The band gap of AlInB2N4 (Pm) is to be brought to 0.38 eV, within 0.04 eV, by adjusting the biaxial strain in the (010) plane. Each setting is calculated with optB88-vdW using VASP 6.6.1. Each structure had first been relaxed with r2SCAN. Calculations are available only at the following settings: 0, +1, +2 and +3 %.

A first calculation at 0 % gives 0.94 eV. With the first value too high at an end of the available range, all remaining settings lie on one side of it. Next comes +1 %, at which the result is 0.72 eV.

The last two runs, joined by a straight line, point to about +2.5 %. The nearest setting that can be used is +3 %, giving 0.30 eV. The results at +1 % and +3 % lie on either side of the target. A run at +2 %, between them, gives 0.51 eV. No setting meets the tolerance. The neighbouring settings +2 % and +3 % give results on either side of the target of 0.38 eV, but neither is close enough. The nearer is +3 %, at 0.30 eV, and linear interpolation between the two places the target at about +2.6 %.